To find, among 11 crystals of three elements, the one with a maximum zone-centre phonon frequency without LO shift of 649.86 cm⁻¹, within 10.00 cm⁻¹, I calculated the candidates one by one using r2SCAN in the unnamed code.

For each candidate, the volume per atom is known from earlier calculations. Here they are:

| candidate | structure | volume per atom (Å³) |
|---|---|---|
| Al2SbP | P3m1 | 24.722 |
| AlGaO3 | cubic perovskite | 9.508 |
| Al2Ga3N5 | Imm2 | 10.988 |
| MgHg3O4 | P3m1 | 15.866 |
| AlIn3N4 | P-43m | 14.120 |
| Nb3MoN4 | P-6m2 | 10.499 |
| Zr2N2O | P2_1/m | 12.794 |
| ZrNbC2 | R-3m | 12.077 |
| SrBi2O6 | P-31m | 16.028 |
| YSc2N3 | Immm | 12.506 |
| Cu3AsS4 | P-43m | 18.200 |

Since earlier results for crystals of three elements show that a larger volume per atom mostly comes with a lower maximum zone-centre phonon frequency without LO shift, I let this guide the choice.

For Zr2N2O, the first one I calculated, the result was 683.28 cm⁻¹. This was too high, which called for a larger volume per atom. I chose AlIn3N4 at 14.120 Å³, and the result was 646.81 cm⁻¹. That matches 649.86 cm⁻¹, so this crystal is the one the search was after.